The target is a mean nearest-neighbour distance of 2.2404 Å for HfTaC2 (Pm), to within 0.0020 Å. The setting varied is shear strain between [001] and [010], and each run uses PBE in VASP. The data cover the settings 0, +1.5, +3 and +4.5 % and no others.

The first run, at 0 %, gives 2.2610 Å. Too high a value at the very first setting, which lies at one end of the range, leaves settings on one side only. Of these, +1.5 % is tried next and gives 2.2531 Å. On a straight line through the previous two results the target falls at about +3.9 %. Running at +4.5 %, the nearest setting, gives 2.2286 Å. The last two runs, joined by a straight line, point to roughly +3.1 %. +3 % is the closest setting available and yields 2.2411 Å. That result meets the target of 2.2404 Å within the tolerance, so no further runs are needed.